We search for the biaxial strain in the (001) plane at which the density of AlIn3Cu4O8 (C2/m) reaches 6.05 g/cm³ within 0.01 g/cm³, using PBEsol calculations in VASP. The available settings are limited to -1.5, -0.75, 0, +0.75 and +1.5 %.

At -0.75 %, the first calculation yields 6.18 g/cm³. The current value is too high. Since stretching a crystal usually lowers its density, the next run uses 0 % and gives 6.13 g/cm³. A linear estimate from the last two runs places the target near +1.20 %. We run the closest available setting, +1.5 %, and obtain 6.05 g/cm³. The result meets the target of 6.05 g/cm³ within the tolerance, so the search stops after three runs.